**Elastic constant C12 among crystals that contain magnesium**

The search looks among 14 crystals that contain magnesium for one with an elastic constant C12 of 143.73 GPa ± 4.00 GPa. Candidates are calculated one by one with PBE in the unnamed plane-wave code.

Earlier calculations give the formation energy of each candidate, listed below.

| candidate | formation energy (eV/atom) |
|---|---|
| MgHfTlAg (F-43m) | 0.047 |
| LaMgBiSb (P4/nmm) | -0.705 |
| Mg4Si3SnN8 (R3m) | -0.629 |
| MgBe3O4 (I-42m) | -2.607 |
| MgIn2As2 (R-3m) | -0.270 |
| MgGa2P2 (R-3m) | -0.397 |
| MgZn3O4 (R-3m) | -1.624 |
| Mg2TiSiO6 (R3) | -2.789 |
| MgGeN2 (R3m) | -0.336 |
| Na4MgTe2Cl2 (I4/mmm) | -1.189 |
| MgHfAl2O6 (P4/mmm) | -2.610 |
| Mg2Zn4Se5S (P3m1) | -0.888 |
| CaMgNb2P4 (P4/mmm) | -0.620 |
| Mg3ZnIn2 (P-62m) | -0.037 |

Within crystals that contain magnesium, earlier results link a higher formation energy to a lower elastic constant C12 in most cases. Candidates are chosen with this in mind.

Candidate 1, MgHfAl2O6, yields 107.97 GPa.

That is too low, so a crystal with a lower formation energy comes next: Mg2TiSiO6, with a formation energy of -2.789 eV/atom. It gives 142.61 GPa.

Result: Mg2TiSiO6, with 142.61 GPa, meets the target of 143.73 GPa.